For CuAgHgI4 (P222), the mean nearest-neighbour distance should come to 2.6823 Å, within 0.0007 Å, and the task is to find the biaxial strain in the (001) plane that does this. Calculations are made with PET-MAD-S 1.6 in UPET 0.3.1. For reference, the settings that can be run are -2, -1, 0, +1 and +2 %. Values in between cannot be computed directly.

At +2 % the result is 2.6865 Å.
So far the result is too high. It is known that stretching a crystal usually moves its atoms apart. That points to +1 % as the next setting, and it gives 2.6824 Å.
With this result inside the tolerance, the search is complete after two runs.